The question now is at which share of Al replaced by Ga the electronic permittivity of AlN (zinc blende) reaches 4.536, to within 0.060. I answer it with r2SCAN calculations in the unnamed plane-wave code. For this question I work with the settings 0, 25, 50, 75 and 100 % only, because those are the ones at which a run can be done.

I begin at 100 %, which gives 5.502. My first run used a setting at one end of the range, and the value came out too high. That leaves settings on one side only, so I try 50 % next, which gives 4.806. The linear estimate from the last two runs is about 31 %. The nearest setting I can use is 25 %, and there I obtain 4.526. This is close enough to the target of 4.536, and the search ends after three runs.